Among 10 crystals that contain mercury, the search looks for one with a mean nearest-neighbour distance of 2.6299 Å (within 0.0200 Å). Each candidate is calculated separately with r2SCAN in VASP. The table below lists the mean atomic mass of each candidate, which was known before the search began.

<table>
<tr><th>candidate</th><th>mean atomic mass (u)</th></tr>
<tr><td>Na2HgI4 (P-42m)</td><td>108</td></tr>
<tr><td>MgHg3O4 (Pm)</td><td>86</td></tr>
<tr><td>HgPbSeS (P4/mmm)</td><td>130</td></tr>
<tr><td>Hg3TeSeS (P3m1)</td><td>140</td></tr>
<tr><td>Hg5TeSeS3 (Imm2)</td><td>131</td></tr>
<tr><td>CdHg5S6 (P1)</td><td>109</td></tr>
<tr><td>ZnCd6HgSe8 (P1)</td><td>98</td></tr>
<tr><td>Cd2Hg2Te3Se (R3m)</td><td>136</td></tr>
<tr><td>In2HgSe4 (I-4)</td><td>107</td></tr>
<tr><td>ZnCd9Hg2S12 (Cm)</td><td>78</td></tr>
</table>

The choice of candidates is guided by earlier results for crystals that contain mercury. In these, a higher mean atomic mass has mostly come with a larger mean nearest-neighbour distance.

The first candidate is Cd2Hg2Te3Se, and its mean nearest-neighbour distance comes out as 2.7741 Å. That is above the target. The next candidate therefore has a lower mean atomic mass: Hg5TeSeS3, at 131 u, which gives 2.6292 Å. This crystal meets the target of 2.6299 Å, which ends the search.